# Share of As replaced by Sb needed to reach a target maximum zone-centre vibration frequency for AlAs (rock salt)

Sought here is the share of As replaced by Sb that gives AlAs (rock salt) a maximum zone-centre vibration frequency of 199.9 cm⁻¹ within 5.0 cm⁻¹. The values come from r2SCAN in the unnamed code. Sampling is restricted to 25, 50, 75 and 100 %, with nothing in between.

At 75 %, the first run gives 233.2 cm⁻¹.

That is too high, and one run does not show which way to go, so a second run follows at 100 %. It gives 202.6 cm⁻¹.

After two runs, 100 % gives 202.6 cm⁻¹, which meets the target of 199.9 cm⁻¹.